This section seeks the pressure that brings the minimum optical phonon frequency of ZrO2 (P2_1/c) to 176 cm⁻¹, within 2 cm⁻¹. The calculations are done with PET-OMAD-S in UPET. Only the settings 0, 3, 6 and 12 GPa were available for the runs.

A first run is made at 0 GPa and gives 96 cm⁻¹.

Because the opening run already used the outermost setting and came out too low, the search could move in one direction only. The next run used 6 GPa, with the result 177 cm⁻¹.

Since this result is close enough to the target of 176 cm⁻¹, the search ends.

An interpolation between the runs puts exactly 176 cm⁻¹ at about 5.93 GPa.